**Search among crystals that contain magnesium for a crystal with a prescribed effective electron mass**

It was to be determined which of 11 crystals that contain magnesium has an effective electron mass of 0.17 mₑ within 0.01 mₑ. Candidates were calculated one after the other using SIESTA at the LDA level. The candidates are listed below together with their minimum direct gap, taken from earlier calculations.

<table>
<tr><th>candidate</th><th>structure</th><th>minimum direct gap (eV)</th></tr>
<tr><td>MgPb3Se2S2</td><td>Cm</td><td>1.08</td></tr>
<tr><td>Mg5HgTe3S3</td><td>P3m1</td><td>0.42</td></tr>
<tr><td>MgAlInO4</td><td>R3m</td><td>2.92</td></tr>
<tr><td>Mg2CdO3</td><td>C2/m</td><td>2.47</td></tr>
<tr><td>MgScTe2I</td><td>I-4m2</td><td>0.79</td></tr>
<tr><td>Mg6As3P</td><td>R-3m</td><td>0.67</td></tr>
<tr><td>Mg4CdSe2S3</td><td>R3m</td><td>2.23</td></tr>
<tr><td>Mg2Zn3Cd3O8</td><td>P3m1</td><td>0.32</td></tr>
<tr><td>MgZn2CdO4</td><td>R3m</td><td>0.44</td></tr>
<tr><td>Mg3Zn3Te5Se</td><td>P3m1</td><td>1.01</td></tr>
<tr><td>MgHg2PbTe4</td><td>R3m</td><td>0.53</td></tr>
</table>

Earlier results for crystals that contain magnesium show that those with a larger minimum direct gap mostly have a larger effective electron mass. This is used to guide the choice of candidates.

A first calculation for MgZn2CdO4 gave 0.15 mₑ. Since the last result was too low, a candidate with a larger minimum direct gap was taken. For MgHg2PbTe4 (0.53 eV), 0.10 mₑ was obtained. The result for MgHg2PbTe4 moved away from the target, contrary to the rule of thumb. The minimum direct gap is therefore not the only factor, and the search was continued. A result below the target was obtained, so Mg3Zn3Te5Se was selected, having a larger minimum direct gap of 1.01 eV. The calculation gave 0.18 mₑ. This crystal meets the tolerance and is recorded as the result of the search, which required three runs.